Pressure as a means of fixing the maximum atomic spin moment of Fe3Ni (Fm-3m)

Aim: to find the pressure at which the maximum atomic spin moment of Fe3Ni (Fm-3m) reaches 2.542 μB, within 0.005 μB. Method: LDA calculations in SIESTA 5.4.2. Geometries were taken from a prior relaxation with PBEsol. Calculations can be carried out at the following settings only: 0, 3, 6, 9 and 12 GPa.

At 3 GPa the first result is 2.568 μB. Too high. To learn which direction lowers it, the next run is at 9 GPa, which gives 2.520 μB. A straight line through the last two runs reaches the target at about 6.3 GPa. The nearest available setting is 6 GPa, which gives 2.545 μB. This meets the target of 2.542 μB within the tolerance, and the search stops here.